This entry searches 8 crystals of space group I-4m2 that contain ruthenium for a density of states near the Fermi level of 1.008 states/eV per atom, allowing a deviation of 0.020 states/eV per atom. Each candidate is calculated separately with PBEsol in GPAW 26.7.0. For each of the candidates, the volume per atom is already known from previous calculations and is shown below.

| candidate | volume per atom (Å³) |
|---|---|
| Ti2Ru2CN | 11.450 |
| TiAlAgRu | 14.847 |
| TaAlAgRu | 15.490 |
| NbAlAgRu | 15.473 |
| LaMnRuSi2 | 17.101 |
| TiAgRu2 | 14.416 |
| AlCoNiRu | 11.988 |
| CoNiCuRu | 11.302 |

The choice follows a trend seen in earlier results for crystals of space group I-4m2 that contain ruthenium, in which a larger volume per atom mostly goes with a lower density of states near the Fermi level.

The first candidate is NbAlAgRu, for which the density of states near the Fermi level comes out as 0.986 states/eV per atom. Being too low, this result points to a crystal with a smaller volume per atom. The choice falls on TiAgRu2 (14.416 Å³), which yields 1.013 states/eV per atom. This crystal therefore meets the requirement, and the search ends.